We search 13 crystals of space group C2/c for a band gap of 2.2 eV within 0.2 eV, calculating each candidate separately with PBE in VASP 6.6.1. The table below shows the formation energy of each candidate, as found in earlier calculations.

```json
[
  {"candidate": "BaNaCuO2", "formation energy (eV/atom)": -1.535},
  {"candidate": "NaLiGe2", "formation energy (eV/atom)": 0.035},
  {"candidate": "TiNbVN3", "formation energy (eV/atom)": -1.243},
  {"candidate": "GeSnO3", "formation energy (eV/atom)": -1.446},
  {"candidate": "Zr2CN", "formation energy (eV/atom)": -1.391},
  {"candidate": "CaGa4O7", "formation energy (eV/atom)": -2.091},
  {"candidate": "K2CO3", "formation energy (eV/atom)": -1.801},
  {"candidate": "TaBiSe4", "formation energy (eV/atom)": -0.480},
  {"candidate": "KNiS2", "formation energy (eV/atom)": -0.605},
  {"candidate": "K2GeO3", "formation energy (eV/atom)": -1.605},
  {"candidate": "Zn3As2O8", "formation energy (eV/atom)": -1.358},
  {"candidate": "Li6Hf2O7", "formation energy (eV/atom)": -2.670},
  {"candidate": "K2SiO3", "formation energy (eV/atom)": -2.120}
]
```

Earlier results for crystals of space group C2/c show that those with a higher formation energy mostly have a smaller band gap. This guides the choice among the candidates. We start with TiNbVN3, whose band gap comes out as 0.0 eV. The result falls short of the target. We pick K2SiO3, with a lower formation energy of −2.120 eV/atom, and obtain 2.7 eV. A straight line through the last two results puts the target at a formation energy of about −1.958 eV/atom. Among the remaining candidates, CaGa4O7 comes nearest (−2.091 eV/atom), and it gives 2.5 eV. The result exceeds the target. We pick K2CO3, with a higher formation energy of −1.801 eV/atom, and obtain 3.8 eV. Against the rule of thumb, K2CO3 lands further from the target. The formation energy alone does not decide the outcome. To bring the value down, the next candidate is Zn3As2O8, with a higher formation energy of −1.358 eV/atom. It gives 2.3 eV. The result falls within the tolerance of the target, so this crystal is the one sought, found after five runs.